## Searching ruthenium vacancies for a wanted defect formation energy

The task: find, among 8 ruthenium vacancies, one with a defect formation energy of 2.362 eV, to within 0.060 eV. Each candidate is calculated separately with LDA in VASP 6.6.1. We already know the outward shift of the neighbours of every candidate from earlier calculations. Here they are.

```
candidate  crystal structure                                                defect  mean outward shift of neighbours (Å)
AlRu3                  Fm-3m  Ru vacancy (next to 4 Al and 4 Ru), cell of 31 atoms                                -0.204
TaNbRu6               P4/mmm  Ru vacancy (next to 4 Nb and 8 Ru), cell of 31 atoms                                -0.014
NiRu                    R-3m                          Ru vacancy, cell of 31 atoms                                -0.044
Ru2B3               P6_3/mmc                          Ru vacancy, cell of 39 atoms                                -0.084
RuSi                   P2_13                          Ru vacancy, cell of 31 atoms                                -0.066
SrRuO3                  Cmcm                          Ru vacancy, cell of 29 atoms                                 0.244
NbAlRu2               P4/mmm                          Ru vacancy, cell of 31 atoms                                -0.035
CoIrRu                  P3m1                          Ru vacancy, cell of 26 atoms                                -0.007
```

For ruthenium vacancies, a larger outward shift of the neighbours mostly means a higher defect formation energy. We use this to choose the next candidate.

The search begins with the Ru vacancy in TaNbRu6, which gives 2.542 eV. Above the target. Next candidate: the Ru vacancy in NbAlRu2, with a smaller outward shift of the neighbours of -0.035 Å. Result: 2.361 eV. The result is within the tolerance of the target. We have found the crystal.